# Finding the strain along [110] under uniaxial stress that gives GePb4C3 (P-43m) a target mean nearest-neighbour distance

The aim is to find the strain along [110] under uniaxial stress at which GePb4C3 (P-43m) has a mean nearest-neighbour distance of 2.4048 Å to within 0.0005 Å, using PBE in GPAW 26.7.0. Calculations can only be run at the following settings: -1.5, -0.75, 0, +0.75 and +1.5 %.

Starting at 0 %, we obtain 2.4136 Å.

The value so far is too high. Since stretching a crystal usually moves its atoms apart, the next run uses -0.75 %, which gives 2.4091 Å.

From the last two runs, a linear estimate gives roughly -1.47 %. The run at -1.5 %, the closest available, yields 2.4050 Å.

That meets the tolerance, and the search finishes after three runs.

The full sequence of runs is set out below in the order in which they were made.

```
strain (%)  mean nearest-neighbour distance (Å)
0                                        2.4136
-0.75                                    2.4091
-1.5                                     2.4050
```